## Selecting from crystals that contain ruthenium by density of states near the Fermi level

Our task is to find, among 13 crystals that contain ruthenium, a crystal with a density of states near the Fermi level of 0.724 states/eV per atom, within 0.030 states/eV per atom. Each candidate is calculated in turn with PBE, using CP2K. The starting point for these calculations was a set of structures already relaxed with PBEsol.

For each candidate the mean atomic mass is already known, as the following table shows.

```
candidate   structure  mean atomic mass (u)
Al5Ni2IrRu       Pmm2                  60.6
AlRu2W        Heusler                 103.2
Fe2CoRu        P4/mmm                  67.9
Ni3RuSi4           Pm                  48.7
Sc2FeRuO6          R3                  34.3
RuBiO3            R3c                  71.6
PtRu3            Imm2                 124.6
CoNiRuSi6        Imm2                  43.0
Pd2Ru2SiGe      P-6m2                  85.9
La2ScRuO6       Fm-3m                  52.0
TiRu          WC type                  74.5
FeRu2Sn       Heusler                  94.2
Al5Ni2AgRu       Pmm2                  51.2
```

Among crystals that contain ruthenium, a higher mean atomic mass has mostly gone together with a higher density of states near the Fermi level in earlier results. We use this trend to decide which candidate to try next.

The search opens with AlRu2W, whose calculated density of states near the Fermi level is 0.980 states/eV per atom. Since the result is too high, Pd2Ru2SiGe comes next. Its mean atomic mass of 85.9 u is lower. The calculation gives 0.714 states/eV per atom. This crystal thus meets the target of 0.724 states/eV per atom within the tolerance, and the search is complete after two runs.